The task: among 12 crystals of three elements, find one with a Young's modulus of 229.3 GPa, within 8.0 GPa. Each candidate is calculated in turn with MACE-MPA-0 in MACE. From earlier calculations, we already have the volume per atom for each candidate:

```
candidate  structure  volume per atom (Å³)
Al2InSb3        P3m1                 31.83
TaNb2Sb         Ama2                 18.69
CaHfAs2         R-3m                 22.90
Hf2AlC      P6_3/mmc                 16.58
Si3Sn3N8          Cc                 13.68
Ti4AlN5         C2/m                  9.41
LuYHg6          R-3m                 23.38
Ga7InAs8          Pm                 24.47
MgNiO2         P-3m1                  9.68
Cu6PbSb       P4/mmm                 15.10
AgPd2Sn         Pmm2                 17.36
ScBAs2            Cm                 17.46
```

We can use a trend here. Earlier results for crystals of three elements show that the Young's modulus is mostly lower where the volume per atom is larger. This points to the next candidate.

The search begins with CaHfAs2. It gives 121.2 GPa. That is too low. So a crystal with a smaller volume per atom comes next: Hf2AlC, whose volume per atom is 16.58 Å³. It gives 233.8 GPa. That is close enough to 229.3 GPa. The search ends after two runs.